The task is to pick, from 11 crystals of space group Pnnm, a crystal whose mean nearest-neighbour distance is 2.68 Å, within 0.02 Å. The mean nearest-neighbour distance is computed with PBEsol in the unnamed code, one candidate after another. Here is the mean atomic mass of every candidate, which is already available.

| candidate | mean atomic mass (u) |
|---|---|
| FeSb2 | 99.8 |
| SiN | 21.0 |
| FeAs2 | 68.6 |
| GaS | 50.9 |
| ZrMoN2 | 53.8 |
| MnCrAs2 | 64.2 |
| PbO2 | 79.7 |
| PtSn2 | 144.2 |
| PdSi2 | 54.2 |
| MgCl2 | 31.7 |
| OsSb2 | 144.6 |

Earlier results for crystals of space group Pnnm suggest that a higher mean atomic mass usually goes with a larger mean nearest-neighbour distance, and we use that to guide the choice.

The first candidate, FeSb2, gives 2.53 Å. The value is below the target. A crystal with a higher mean atomic mass is needed, so I took PtSn2 (mean atomic mass of 144.2 u), and it gives 2.67 Å. This crystal matches the target within tolerance, which ends the search.